# Matching a target band gap within a set of crystals of four elements

Calculations with revTPSS, performed in VASP for one candidate at a time, are used to find which of 10 crystals of four elements has a band gap of 2.230 eV to within 0.090 eV. The geometries were taken from an earlier relaxation with PBEsol. The candidates are listed below together with their mean atomic mass, which is known beforehand.

\begin{tabular}{lr}
\hline
candidate & mean atomic mass (u) \\
\hline
Si2GeSnO8 (P3m1) & 31.29 \\
Cd3HgTe3Se (R3m) & 124.95 \\
Mg2ZrSnO6 (I4/m) & 35.45 \\
Na4BN2Cl (P4/mmm) & 20.78 \\
Nb2VMoS8 (Pm) & 49.10 \\
HfRuPb2O6 (I4/m) & 79.00 \\
HfRuMoN3 (I4mm) & 69.59 \\
ZrTi2TaSi4 (Pm) & 60.03 \\
Sr4Ca4GeSn3 (Pm) & 78.30 \\
YSc2In2N5 (I4mm) & 47.85 \\
\hline
\end{tabular}

In earlier results for crystals of four elements, the crystals with a higher mean atomic mass mostly have a smaller band gap. The search makes use of this.

Starting with Nb2VMoS8, one obtains a band gap of 0.000 eV. Since the result is too low, the search moves to a lower mean atomic mass. The candidate Si2GeSnO8, whose mean atomic mass is 31.29 u, gives 2.859 eV. A linear estimate from the two latest results gives a mean atomic mass of approximately 35.21 u. Of the candidates not yet calculated, Mg2ZrSnO6 lies nearest at 35.45 u, and it yields 2.226 eV. This result matches the target within the tolerance, so the crystal is the one being looked for. The search required three runs.